For Au2S (Pn-3m), at which pressure does the density come to 9.316 g/cm³ within 0.020 g/cm³? This is settled by PBE calculations in GPAW. We can run at 0, 1, 2 and 4 GPa and at no other settings.

The first run, at 0 GPa, gives 9.179 g/cm³. Because pressure raises the density, and the current value is too low, 1 GPa is the setting to try next. It gives 9.311 g/cm³. Inside the tolerance, so no further runs are needed. Two runs in all.